The aim of this search is to find the thickness of a film with (11-20) faces at which the net spin moment per atom of CoRh (WC type) reaches 1.373 μB, within 0.008 μB. The question is answered with PBEsol calculations in Quantum ESPRESSO. For this question, the available settings are 5.2, 6.5, 7.9 and 9.2 Å. Runs at any setting in between cannot be made.

The first calculation, at 7.9 Å, gives 1.344 μB.
The value lies below the target. Since one run alone does not indicate the direction to take, a second calculation is done at 6.5 Å, which gives 1.370 μB.
This is close enough to the target to end the search, which took two runs in total.